Screening crystals of space group P3m1 that contain phosphorus by minimum direct gap

The goal is a minimum direct gap of 0.7 eV, within 0.1 eV. The candidates are 12 crystals of space group P3m1 that contain phosphorus. We calculate them one after the other with HSE06, using VASP 6.6.1. The structures used here come from an earlier relaxation with r2SCAN, which is another method. The table below lists the known mean atomic mass of each candidate.

| candidate | mean atomic mass (u) |
|---|---|
| GaB2SbP2 | 46 |
| InB2PN2 | 33 |
| AlB2PN2 | 18 |
| GaB2PN2 | 25 |
| AlGa2Sb2P | 73 |
| In3AsP2 | 80 |
| AlIn5As2P4 | 73 |
| Al5BP6 | 28 |
| Al6As5P | 47 |
| AlGa2SbP2 | 58 |
| Ga2InAsP2 | 65 |
| GaB2As2P | 45 |

Which candidate comes next? For crystals of space group P3m1 that contain phosphorus, earlier results help. A higher mean atomic mass there mostly means a smaller minimum direct gap.

1. Candidate 1 is Al5BP6. We get a minimum direct gap of 1.6 eV.
2. The result is too high. Next comes a crystal with a higher mean atomic mass. We take AlGa2SbP2 (58 u) and get 0.7 eV.

The search ends here, after two runs. This is the crystal we looked for.